Finding a crystal with a given ionisation energy among films that contain tellurium

The task was to identify, among 14 films that contain tellurium, a crystal with an ionisation energy of 4.635 eV ± 0.040 eV. I calculated candidates one by one using WC in GPAW. I took the structures from an earlier relaxation at the r2SCAN level. I start from the band gap of the candidates, which earlier calculations have already determined. The values are listed below.

```
candidate	crystal structure	film	band gap (eV)
GeSnTeSe(11-20)	R3m	4.2 Å	0.89
Sn3Te2Se(11-20)	P-3m1	4.4 Å	1.02
Zn4TeSe2S(100)	I-42m	14.2 Å	0.71
HgZnTe2(11-20)	R3m	11.1 Å	0.90
Ca2TeSe(11-20)	R3m	7.1 Å	2.17
MgZn2Te3(100)	Imm2	4.4 Å	2.77
TiRuTe(110)	half-Heusler	10.7 Å	0.26
AgInTe2(110)	I-42d	4.5 Å	1.66
MgHgTeSe(11-20)	R3m	8.9 Å	1.47
Ge2BiSbTe5(010)	Cm	6.1 Å	0.92
MgHg2Te3(100)	I-4m2	4.6 Å	1.63
CdSiTeC(11-20)	R3m	5.8 Å	0.72
Cd2TeSe(100)	P4/nmm	8.3 Å	0.98
Cd3TeSeS(100)	Imm2	4.4 Å	1.63
```

Earlier results for films that contain tellurium link the two properties: a larger band gap mostly means a higher ionisation energy. I pick the candidate accordingly. Starting candidate: Cd3TeSeS(100), result 5.410 eV. Since the value exceeds the target, I took TiRuTe(110), whose band gap is smaller at 0.26 eV. The result was 4.085 eV. By a linear estimate from the last two results, the target corresponds to a band gap near 0.83 eV. The closest candidate left is GeSnTeSe(11-20), at 0.89 eV. It gave 4.769 eV. The two latest results, joined by a straight line, point to a band gap of roughly 0.77 eV. I chose CdSiTeC(11-20), whose band gap of 0.72 eV is closest, and got 5.188 eV. Against the rule of thumb, CdSiTeC(11-20) moved away from the target. Since the band gap does not decide everything, I carried on. To bring the value down, I picked Zn4TeSe2S(100), with a smaller band gap (0.71 eV), and got 4.660 eV. That matches the target of 4.635 eV within the tolerance, so this is the crystal I was after.